### A wanted net spin moment per atom among crystals of space group Pmm2 that contain palladium

The question is which of 9 crystals of space group Pmm2 that contain palladium comes within 0.02 μB of a net spin moment per atom of 1.28 μB. Calculations with PBEsol in Quantum ESPRESSO check one candidate at a time.

The volume per atom of each candidate is known from earlier calculations and appears below.

| candidate | volume per atom (Å³) |
|---|---|
| MnFeNi5Pd | 11.3 |
| Fe2NiPd | 12.1 |
| FeCoPd | 12.3 |
| FeCo2Pd3 | 12.9 |
| FeNiPdPt | 13.1 |
| MnNiPd2 | 13.3 |
| CoPdGe2 | 13.8 |
| Fe2Ni3PdPt2 | 12.5 |
| Fe2Ni3Pd2Pt | 12.5 |

Among crystals of space group Pmm2 that contain palladium, earlier results show that a larger volume per atom mostly goes with a smaller net spin moment per atom. This guides the choice.

The first candidate is MnNiPd2, with a net spin moment per atom of 1.16 μB. That is too low, so the next candidate has a smaller volume per atom: FeNiPdPt, at 13.1 Å³. It gives 1.17 μB. The result falls short of the target. We move to a smaller volume per atom and pick FeCo2Pd3 (12.9 Å³), which gives 1.27 μB. This crystal meets the target of 1.28 μB. The search ends after three runs.